Which of 17 crystals of four elements has a density of 4.18 g/cm³, within 0.30 g/cm³, is determined with PBEsol in VASP 6.6.1, the density being calculated for one candidate at a time. Known values of the mean atomic mass are given for all candidates in the following table.

| candidate | mean atomic mass (u) |
|---|---|
| CdHg4Te4Se (P1) | 150.41 |
| Zr3Hf3C2N2 (R32) | 86.12 |
| HfTaW2O8 (P-1) | 71.26 |
| CuCSN (P6_3mc) | 30.41 |
| MnNi2Pt3Ru2 (Cmmm) | 119.96 |
| Y2GaBP4 (Pm) | 47.78 |
| AlGa2In3As6 (Cm) | 80.03 |
| In2B3As4N (R3m) | 57.58 |
| LaFe2BiO6 (P4/mmm) | 55.56 |
| Zr2Hf2CN3 (R3m) | 74.18 |
| Al2GaBP4 (Pmm2) | 32.30 |
| Y2GaInN4 (P4/mmm) | 52.30 |
| TaFeSi2Pb2 (C2/m) | 117.89 |
| Al4SbAsN2 (P-42m) | 41.58 |
| ScGeSbTe4 (P2) | 107.11 |
| ZrHf2SnO8 (P-4m2) | 57.91 |
| NiAu2PdSi4 (Pm) | 83.92 |

Earlier results for crystals of four elements show that a higher mean atomic mass mostly goes with a higher density. This is used to guide the choice.

As the first candidate, NiAu2PdSi4 is calculated, and its density comes out as 9.34 g/cm³.

The value lies above the target. The next candidate, CuCSN, has a lower mean atomic mass (30.41 u) and yields 3.03 g/cm³.

With a straight line through the last two results, the target is placed at a mean atomic mass of about 40.16 u. Of the candidates left, Al4SbAsN2 is nearest, at 41.58 u, and the result is 4.15 g/cm³.

The target is met by this crystal, so no further candidates are examined.